**Volume per atom of TiSi2O6 (C222) as a function of strain along [010] under uniaxial stress**

At which strain along [010] under uniaxial stress does the volume per atom of TiSi2O6 (C222) reach 15.89 Å³, within 0.01 Å³? Calculations with PET-OMat-S in UPET are used to find out. The available settings are limited to -2.4, -1.6, -0.8 and 0 %.

At 0 %, the first result is 16.02 Å³. The value so far is too high. Since stretching a crystal usually gives it more volume, the next run uses -1.6 %, which gives 15.93 Å³. A linear estimate from the last two runs points to about -2.31 %. The closest setting we can use is -2.4 %, and it gives 15.88 Å³. Close enough to 15.89 Å³, so no further runs are needed.

Below is a summary of all runs, in the same order in which they were carried out.

```
strain (%)  volume per atom (Å³)
0                          16.02
-1.6                       15.93
-2.4                       15.88
```